# Finding a crystal with a given maximum zone-centre phonon frequency without LO shift among crystals of space group I4mm that contain germanium

We searched 10 crystals of space group I4mm that contain germanium for one with a maximum zone-centre phonon frequency without LO shift of 227.6 cm⁻¹, within 8.0 cm⁻¹, computing the maximum zone-centre phonon frequency without LO shift of each candidate in turn with PET-OMat-S in UPET. For each candidate the bulk modulus is already known from earlier calculations:

| candidate | bulk modulus (GPa) |
|---|---|
| NaPtGe3 | 65.3 |
| CeNi2SiGe | 120.7 |
| VW2Si3Ge3 | 175.4 |
| NbW2Si3Ge3 | 172.9 |
| TaW2Si3Ge3 | 179.2 |
| Nb2VSi5Ge | 151.9 |
| BaCuGe3 | 58.4 |
| SrRhGe3 | 77.7 |
| MoSiGe | 174.9 |
| Ni4Pd3SiGe4 | 142.6 |

Among crystals of space group I4mm that contain germanium, a higher bulk modulus has mostly gone with a higher maximum zone-centre phonon frequency without LO shift in earlier results, and this guides which candidate to try. A first calculation for BaCuGe3 yields a maximum zone-centre phonon frequency without LO shift of 193.6 cm⁻¹. As this falls short of the target, we moved to NaPtGe3, a crystal with a higher bulk modulus (65.3 GPa), which gives 204.8 cm⁻¹. This is too low, so we turned to a crystal with a higher bulk modulus: SrRhGe3, whose bulk modulus is 77.7 GPa, gives 229.1 cm⁻¹. The result falls within the tolerance, so this is the crystal the search was looking for.